The task: find, among 10 crystals of space group F-43m that contain molybdenum, a crystal whose density is 7.22 g/cm³, within 0.20 g/cm³. Each candidate gets its own EAM calculation in LAMMPS.

Our starting point is the mean atomic mass of each candidate, listed below.

```
candidate	mean atomic mass (u)
TiCoPtMo	99.46
TiPt4Mo	154.02
AlCuWMo	92.58
TaAlWMo	121.93
AlNiWMo	91.37
TiNiWMo	96.59
TiTaAlMo	87.94
TaNiWMo	129.86
CoNi2Mo	68.07
AlCu2Mo	62.51
```

Earlier results for crystals of space group F-43m that contain molybdenum show that those with a higher mean atomic mass mostly have a higher density. We use this to guide the choice.

Our first choice, AlNiWMo, yields 9.82 g/cm³.

Too high. A lower mean atomic mass should help, so we try AlCu2Mo (62.51 u) and get 7.29 g/cm³.

With this crystal the search is complete after two runs, since it is the one we are looking for.